**The biaxial strain in the (001) plane at which Ta3NbWMo3 (Cmm2) reaches the mean nearest-neighbour distance I was after**

My question here is simple: what biaxial strain in the (001) plane brings the mean nearest-neighbour distance of Ta3NbWMo3 (Cmm2) to 2.7627 Å, give or take 0.0007 Å? To find out, I ran PBE calculations in VASP 6.6.1. Only the following settings could be computed: -0.5, 0, +0.5 and +1 %.

At 0 %, the result is 2.7717 Å.

The result is too high, and I do not yet know which way to turn. At +0.5 %, I get 2.7672 Å.

Fitting a straight line to the last two runs points to about +1.00 %. The nearest setting, +1 %, gives 2.7630 Å.

That is close enough to the target of 2.7627 Å, so the search ends after three runs.